At what biaxial strain in the (0001) plane does Si3N4 (P31c) reach a band gap of 4.971 eV, within 0.020 eV? Calculations with PBEsol in the unnamed code can answer that, as follows. The set of settings is fixed at -2.4, -1.6, -0.8 and 0 %, and runs outside that set are not possible.

Starting at 0 %, the calculation gives 4.552 eV. At an end of the range, the first value was too low. There is nothing further out to try, so the search steps inward to -0.8 %, where the value is 4.701 eV.

Fitting a straight line to the last two runs gives roughly -2.25 %. Taking the nearest available setting, -2.4 %, the result is 4.979 eV. That is within tolerance of the target, so the search stops here.